How the share of Ta replaced by Nb can be chosen to give Ta5VN6 (P-6) a set density

For Ta5VN6 (P-6), we look for the share of Ta replaced by Nb that brings the density to 13.3 g/cm³, allowing a deviation of 0.3 g/cm³, and we do so by running PBEsol calculations in Quantum ESPRESSO. In answering this, we are restricted to the settings at which a run can be made, namely 0, 20, 60, 80 and 100 %.

Our first run is made at 100 % and returns 7.6 g/cm³.

The first run was made at one end of the range of settings, and its value came out too low. Only settings on one side of it are left to try, so we turn next to 80 %, which gives 8.8 g/cm³.

The straight line through the two most recent runs crosses the target at about 5 %. Taking the closest available setting, 0 %, we find 13.2 g/cm³.

The result therefore lies close enough to the target of 13.3 g/cm³, and we stop after three runs.